### Strain along [001] under uniaxial stress as a control on the mean nearest-neighbour distance of Al3As2P (I-4m2)

For Al3As2P (I-4m2), we search for the strain along [001] under uniaxial stress that yields a mean nearest-neighbour distance of 2.3994 Å within 0.0005 Å, running GFN1-xTB calculations in tblite 0.8.0. We restrict the runs to 0, +1.2, +2.4 and +3.6 %, and no intermediate settings are computed.

At 0 %, the first calculation yields 2.3967 Å.

The value so far is too low. Since stretching a crystal usually moves its atoms apart, the search moves to +1.2 %, which gives 2.3994 Å. With this result inside the tolerance, the search concludes.